Out of 12 crystals of space group I4/mmm, which one has a density of 6.7 g/cm³, within 0.3 g/cm³? We calculate density one candidate at a time with LDA in VASP 6.6.1. The table below gives the mean atomic mass for all candidates, known in advance.

| candidate | mean atomic mass (u) |
|---|---|
| CoNi2Si6 | 38 |
| AlCuPt2 | 120 |
| LaCeB8C4 | 30 |
| Y2SeO2 | 58 |
| HfH2 | 60 |
| Ru8W | 110 |
| Sr2LiLaTi4O12 | 35 |
| Ba2SrCaSn4O12 | 53 |
| AlGaNi12Si2 | 54 |
| Ta2O5 | 63 |
| Mn4Fe3Pt | 73 |
| Ag2Se | 98 |

Here's a helpful pattern: among crystals of space group I4/mmm, the mean atomic mass and the density tend to rise together. A higher mean atomic mass mostly means a higher density.

1. We start with CoNi2Si6, and its density comes out at 5.1 g/cm³.
2. This is too low. A crystal with a higher mean atomic mass is next. This is Ba2SrCaSn4O12, with a mean atomic mass of 53 u. It gives 6.7 g/cm³.

That's within the tolerance of the target, so we have found our crystal.